Which of 9 crystals of three elements has a band gap of 0.40 eV, within 0.10 eV? We calculate the band gap with vdW-DF in SIESTA, one candidate at a time.

Before we start, it helps to look at the formation energy of each candidate, which is known from earlier calculations.

```
candidate         structure  formation energy (eV/atom)
SrHfO3               I4/mcm                     −3.6867
Si2SnO6                  C2                     −2.2206
YTaO4                  P2/c                     −3.5436
AlInO3                 Imma                     −2.3393
YTaO4                  C2/c                     −3.5425
Cu2P2O7                C2/m                     −1.5984
TaZnO3     cubic perovskite                     −2.2637
HfSn3O8               P-42m                     −1.9951
Zr3HfO8               P-42m                     −3.6299
```

For crystals of three elements, earlier results suggest that a higher formation energy usually goes with a smaller band gap. This helps us decide which candidate to try.

Starting with SrHfO3, we get a band gap of 4.04 eV. We are above the target, so we go to HfSn3O8, whose formation energy of −1.9951 eV/atom is higher. This gives 1.17 eV. To bring the value down toward the target, we try Cu2P2O7, with a higher formation energy of −1.5984 eV/atom. The result is 0.34 eV. This crystal matches the target closely enough, and the search is complete.